Our goal is a crystal with a maximum zone-centre phonon frequency without LO shift of 217.9 cm⁻¹, within 20.0 cm⁻¹, chosen from 11 crystals that contain yttrium. The calculations use MACE-MPA-0 in MACE 0.3.16, and we run them for one candidate at a time. We already know the mean atomic mass of every candidate. It is shown in the table below.

| candidate | mean atomic mass (u) |
|---|---|
| Y2Pt2SbP (R3m) | 120.12 |
| LaYTi2O6 (I-42m) | 41.95 |
| YSc3Ga2N6 (Cm) | 37.27 |
| LuY2ScO6 (P3m1) | 49.37 |
| YScAl2N4 (Pm) | 30.48 |
| YCu3Au2O6 (C2/m) | 64.12 |
| Y2InPb5 (I4/mmm) | 166.08 |
| YZnAlPd (F-43m) | 71.92 |
| Y2Sc2AlInP6 (P2/m) | 49.61 |
| Y2CoO4 (I4/mmm) | 42.96 |
| Y2TaSbO8 (Cm) | 50.71 |

Among crystals that contain yttrium, a higher mean atomic mass mostly goes together with a lower maximum zone-centre phonon frequency without LO shift, as earlier results show. This gives us a useful hint for choosing the next candidate. The first candidate is Y2TaSbO8. Its maximum zone-centre phonon frequency without LO shift comes out as 839.0 cm⁻¹. To bring the value down, a crystal with a higher mean atomic mass is needed. Y2InPb5, with a mean atomic mass of 166.08 u, gives 117.0 cm⁻¹. Too low. So the next pick has a lower mean atomic mass. Y2Pt2SbP, with 120.12 u, gives 217.6 cm⁻¹. This lies close enough to 217.9 cm⁻¹, so the search ends with this crystal after three runs.